In this section I look for the biaxial strain in its plane that brings the film height of PtSeS (single layer) to 2.712 Å, within 0.007 Å, with calculations done in tblite 0.8.0 at the GFN1-xTB level. Only the settings 0, +1, +2 and +3 % were available for the runs.

At +3 %, the first calculation gives 2.565 Å. A value below the target was obtained in the first run, which used a setting at one end of the range. The search is therefore continued on the one remaining side, with +2 %. The result is 2.612 Å.

Drawing a straight line through the last two results, the target would be reached at about -0.1 %. The closest setting available is 0 %, and it gives 2.709 Å. This meets the target of 2.712 Å within the tolerance, which brought the search to an end.